We want the band gap of ZrHfSi2O8 (I-4m2) at 5.04 eV, within 0.02 eV. Calculations with LDA in the unnamed code tell us which biaxial strain in the (001) plane achieves this. Here the calculation accepts only a few settings, namely -3, -1.5, 0, +1.5 and +3 %.

Our first setting is −1.5 %. It gives 4.96 eV. Too low. With only one run we lack a direction, so we calculate at 0 % and find 4.85 eV. If we draw a straight line through the last two results, it hits the target near −2.6 %. At −3 %, the nearest setting, we obtain 5.05 eV. We are now within the tolerance, so no further run is needed. The search takes three runs in total.